Pressure as a control parameter for the change in volume per atom of BeAl (WC type)

The question addressed here is the pressure needed for the change in volume per atom of BeAl (WC type) to reach -7.044 % within 0.400 %. It is answered by LDA calculations run in GPAW 26.7.0. Calculations are available only at 4, 8, 12 and 16 GPa.

The search starts at 4 GPa, where the result is -3.704 %. A value that is too high at the extreme setting of the range leaves only one direction open. The search continued with 8 GPa and obtained -6.835 %. The value falls within the tolerance, which ends the search after two runs.